To find the biaxial strain in the (001) plane at which the band gap of Si3GeO8 (C2) comes to 6.36 eV, give or take 0.01 eV, I did a series of HSE06@PBE runs in GPAW. All structures come from an earlier relaxation with PBE. Runs are possible at 0, +1.5, +3 and +4.5 % and at no other settings.

The first run, at 0 %, gives 6.40 eV. The next run uses +1.5 % and gives 6.35 eV. I chose it because the first run, made at the extreme setting, gave a result that was too high, so only settings on one side were left. The target of 6.36 eV is met within the tolerance, and the search stops. Interpolated between runs, 6.36 eV falls at roughly +1.20 %.